## Search of crystals that contain tellurium for a crystal of given effective hole mass

Using PBE in CP2K 2026.2, I calculate the effective hole mass of one candidate at a time, looking among 10 crystals that contain tellurium for a value of 0.20 mₑ within 0.02 mₑ.

The table below lists the band gap of every candidate, taken from earlier calculations.

```
candidate           band gap (eV)
Zn5Te2SeS2 (Imm2)            0.98
Cd3TeSeS (Imm2)              0.42
In4TeSe2S (Cm)               0.36
ZnCd3Te2SeS (Pmm2)           0.42
Ba2TeO (R-3m)                1.07
Mg6TeSe4S (P3m1)             1.33
K4MnZnTe4 (I222)             1.49
MgSnPb4Te6 (P-3m1)           0.46
SrLi3AlTe4 (P-43m)           1.19
GeSnTeS (R3m)                0.47
```

Among crystals that contain tellurium, a larger band gap has mostly gone with a larger effective hole mass in earlier results. This guides which candidate I try next.

The search begins with Cd3TeSeS, with an effective hole mass of 0.15 mₑ. Below the target, so the next candidate should have a larger band gap. GeSnTeS, at 0.47 eV, gives 0.17 mₑ. Too low. I pick Ba2TeO, with a larger band gap of 1.07 eV, and get 0.47 mₑ. The result is above the target. Next is Zn5Te2SeS2, whose band gap is smaller at 0.98 eV. It gives 0.25 mₑ. Search ended without a match. The results and the guiding rule point to a band gap between 0.47 eV and 0.98 eV, but none of the remaining candidates falls in that interval. Closest result: GeSnTeS, with 0.17 mₑ.